## Determination of the biaxial strain in the (0001) plane at which ZnBeS2 (P3m1) attains a prescribed density

This problem asks for the biaxial strain in the (0001) plane that brings the density of ZnBeS2 (P3m1) to 3.245 g/cm³, within 0.020 g/cm³. Each run is a PBE calculation in GPAW. Calculations can be carried out only at the following settings: -3, -1.5, 0, +1.5 and +3 %.

A first run is made at -3 %. It gives 3.481 g/cm³.
The result so far is too high, and since stretching a crystal usually lowers its density, the setting 0 % is the appropriate next step. It gives 3.321 g/cm³.
Drawing a straight line through the last two points puts the target near +1.4 %. The next run is therefore made at +1.5 %, the nearest available setting, and gives 3.245 g/cm³.
This is within the tolerance, and the search ends here.